Using GFN1-xTB in tblite, the elastic constant C33 was calculated for one candidate at a time, to find which of 14 crystals of space group R3m that contain arsenic reaches 108.90 GPa, within 2.00 GPa.

For reference, here is the mean nearest-neighbour distance of every candidate, taken from previous calculations.

| candidate | mean nearest-neighbour distance (Å) |
|---|---|
| Al4AsP2N | 2.25 |
| Al4Ga3As7 | 2.44 |
| Al3Ga2As3P2 | 2.41 |
| Al2Ga5As6P | 2.46 |
| Al4SbAsP2 | 2.39 |
| Ga7As3P4 | 2.45 |
| Al4GaAs5 | 2.42 |
| Al3GaAs3P | 2.41 |
| Ga4InAs5 | 2.48 |
| Ga4BAs5 | 2.36 |
| Al3Ga2As2P3 | 2.41 |
| Al4Ga3As3P4 | 2.41 |
| AlIn2As2P5 | 2.37 |
| Ga7As2P5 | 2.45 |

The choice is guided by earlier results for crystals of space group R3m that contain arsenic. In these, crystals with a larger mean nearest-neighbour distance mostly have a lower elastic constant C33. First in line is Al3GaAs3P. Its elastic constant C33 is 121.24 GPa. Too high, so we looked for a larger mean nearest-neighbour distance. The choice is Ga7As3P4, whose mean nearest-neighbour distance is 2.45 Å, and the result is 123.54 GPa. With Ga7As3P4 the value went the wrong way, contrary to the rule of thumb. Clearly the mean nearest-neighbour distance does not decide everything, and the search goes on. Since the value is too high, the next candidate should have a larger mean nearest-neighbour distance. That is Ga4InAs5, at 2.48 Å, and it yields 107.86 GPa. That matches the target of 108.90 GPa, and the search ends with this crystal.